We search 12 crystals of three elements for a maximum zone-centre phonon frequency without LO shift of 770.70 cm⁻¹, within 20.00 cm⁻¹, calculating one candidate at a time with PBE in GPAW.

We know the mean nearest-neighbour distance of every candidate from earlier calculations. The table shows them.

```
candidate     structure  mean nearest-neighbour distance (Å)
YInPd      half-Heusler                               2.8911
MoSiC2           P6_3mc                               1.9402
NaBiSe2          P4/mmm                               2.9016
MnAgSi     half-Heusler                               2.6019
Ru2SiAs         Heusler                               2.6108
CsNaTe           P4/nmm                               3.2329
Al2CS              P3m1                               2.0474
Al3AsP2            P3m1                               2.4007
Mg2AsBr             R3m                               2.5803
CdAg2Ge         Heusler                               2.9246
AlGaBi2            P3m1                               2.7819
InCuTe2           I-42d                               2.6670
```

We lean on a trend from earlier results. In crystals of three elements, the ones with a larger mean nearest-neighbour distance mostly show a lower maximum zone-centre phonon frequency without LO shift, and that tells us where to look.

We start with Ru2SiAs, and its maximum zone-centre phonon frequency without LO shift comes out at 258.28 cm⁻¹.

Since we're below the target, we try MoSiC2, with its smaller mean nearest-neighbour distance of 1.9402 Å. It gives 758.11 cm⁻¹.

Here we find it: this is the crystal we are after.